The question here is which pressure brings the lattice parameter b of AlRuSb2O6 (C2/m) to 5.2846 Å, within 0.0050 Å. I ran PBEsol in VASP to find it. The available runs cover 0, 3, 6 and 12 GPa and nothing in between.

The run at 12 GPa comes out at 5.2169 Å. At this point the value was too low, and it is known that pressure usually shortens the lattice parameters. Following that, I tried 6 GPa, which gave 5.2590 Å. From a straight line through the last two runs I expect the target near 2.4 GPa, so I go to 3 GPa, the closest available. The result is 5.2830 Å. This result meets the target within the tolerance, and three runs were enough.